Question: at which strain along [0001] under uniaxial stress does the band gap of GeTe (R3m) reach 0.390 eV, within 0.004 eV? We answer it with calculations using PBEsol in Elk. Structure relaxation was done separately, with r2SCAN. The available settings are 0, +1.2, +2.4 and +3.6 %. There are no runs at any other setting.

First run, at 0 %: 0.469 eV.

We started at one end of the settings and landed too high. So the search continues on the only side left, with +2.4 %, giving 0.419 eV.

A straight line through the last two runs reaches the target at about +3.8 %. The nearest available setting is +3.6 %, which gives 0.388 eV.

That is within the tolerance, so the search stops here.

Written out in one place, the runs above in the order they were made:

| strain (%) | band gap (eV) |
|---|---|
| 0 | 0.469 |
| 2.4 | 0.419 |
| 3.6 | 0.388 |